It is to be found which of 13 crystals that contain niobium reaches a maximum zone-centre phonon frequency without LO shift of 372.4 cm⁻¹ to within 20.0 cm⁻¹. For this, PET-OMat-S calculations in UPET 0.3.1 are run on one candidate at a time. The volume per atom of each candidate, as known from earlier calculations, is listed in the following table.

```
candidate,structure,volume per atom (Å³)
TaNb5P6,R3,19.559
Ta2NbN3,P-3m1,10.987
Nb2GaAsS4,P-3m1,19.950
Nb3Al4C6,R-3m,11.463
Zr2Nb2WC5,R-3m,11.826
YNbO4,I4_1md,13.621
ZrTa2NbSi4,Pmmm,16.441
TaNb2Al7Ni2,Cm,15.242
Zr3Nb2Al,R32,20.385
Nb5C2N3,C2/m,11.277
Ta2NbAsO10,Cm,13.226
Ta5NbPtIr,Pmm2,17.373
Nb2Si2Ge3C,Amm2,18.985
```

In choosing candidates, use is made of earlier results for crystals that contain niobium, in which a lower maximum zone-centre phonon frequency without LO shift was mostly found where the volume per atom was larger.

A first calculation was made for Zr2Nb2WC5, giving 640.1 cm⁻¹.

The last result lies above the target, which points to a crystal with a larger volume per atom. ZrTa2NbSi4, at 16.441 Å³, produces 380.8 cm⁻¹.

This is the crystal that was looked for, and no further candidates are examined. In total, two runs were required.